This part concerns In2SeS (P-6m2). Using PBE+D3 calculations in CP2K, I search for the biaxial strain in the (0001) plane at which its in-plane stress is -0.6 GPa, give or take 0.1 GPa. For this question I am limited to the settings -1.6, -0.8, +0.8 and +1.6 %, and I cannot place runs between them.

At +1.6 % I get 1.2 GPa. The value so far was too high. Since more stretching needs more tensile stress, I moved to +0.8 %, on the side this points to, and obtained 0.6 GPa.

On a linear estimate through the last two runs, the target lies at about -0.80 %. I used -0.8 %, the nearest available, and obtained -0.6 GPa. That is close enough to the target of -0.6 GPa, and the search ends here.